The target is a Fermi velocity of 2.38 ×10⁵ m/s for MnNi3 (Cu3Au type), with an accepted deviation of 0.01 ×10⁵ m/s. The required biaxial strain in the (111) plane is found from a series of PBEsol calculations in the unnamed code. Runs are possible at the following settings only: -0.5, 0, +0.5 and +1 %.

The first run is made at 0 % and gives 2.35 ×10⁵ m/s. This value is below the target. Since the direction of the required change cannot be inferred from a single run, a second run is made at −0.5 %, which gives 2.31 ×10⁵ m/s. From a linear estimate based on the last two results, the target is expected near +0.37 %. The closest setting that can be used is +0.5 %, where 2.37 ×10⁵ m/s is obtained. This result is accepted as within the tolerance, and the search is concluded.